The aim was to find, among 9 crystals of space group P4mm that contain platinum, a crystal whose mean nearest-neighbour distance equals 2.607 Å to within 0.005 Å. Each candidate was calculated in turn using PET-OMat-S in UPET 0.3.1. Below, the candidates are listed together with their previously known mean atomic mass.

| candidate | mean atomic mass (u) |
|---|---|
| Mn2Ni3Pt3 | 108.90 |
| TiCuPtW | 122.58 |
| Fe4CoNi2Pt | 74.35 |
| Al2Ni2PtRu | 77.92 |
| CoNi2Cu4Pt | 78.20 |
| MnFeNi9Pt | 69.51 |
| TiFeCoPt | 89.43 |
| Al3CoNiPt | 65.61 |
| Fe5Ni2Pd2Pt | 80.45 |

In previous work on crystals of space group P4mm that contain platinum, crystals with a higher mean atomic mass were found for the most part to have a larger mean nearest-neighbour distance. This observation informed the order in which candidates were examined.

The first candidate, Fe4CoNi2Pt, gave a mean nearest-neighbour distance of 2.487 Å. With the result below the target, the search moved to TiCuPtW, whose mean atomic mass is higher at 122.58 u, and obtained 2.642 Å. A straight line through the last two results places the target at a mean atomic mass of about 111.69 u. Of the remaining candidates, Mn2Ni3Pt3 (108.90 u) comes closest, and it gave 2.574 Å. The search was therefore concluded without a match. The results, taken together with the guiding rule, place the mean atomic mass of the sought crystal between 108.90 u and 122.58 u, whereas no remaining candidate lies in that interval. Of the crystals examined, Mn2Ni3Pt3 came nearest, with 2.574 Å.